The goal is to find the biaxial strain in the (110) plane at which the volume per atom of KI (CsCl type) comes to 37.86 Å³, give or take 0.05 Å³. The tool for this is PBEsol, run in VASP. The calculations could be run only at 0, +0.8, +1.6 and +2.4 %.

At +0.8 %, the first calculation yields 38.23 Å³. The value stands too high at this point. Because stretching a crystal usually gives it more volume, the right move is clear. The search goes to 0 %. There it finds 37.88 Å³. That is within the tolerance, so the search ends here.